The task is to find the pressure at which GaIn5Sb6 (C2/m) has a mean nearest-neighbour distance of 2.961 Å, within 0.002 Å, using MACE-MPA-0 in MACE 0.3.16. The choice is limited to 0, 0.5, 1 and 2 GPa, since runs are possible only there.

The search starts at 0.5 GPa, which gives 2.965 Å. The value so far is too high. Since pressure usually brings the atoms closer together, the next setting is 1 GPa, which gives 2.955 Å. No setting meets the target of 2.961 Å. It lies between the results for 0.5 GPa and 1 GPa, and the closer of these is 0.5 GPa with 2.965 Å. Linear interpolation places the target near 0.70 GPa.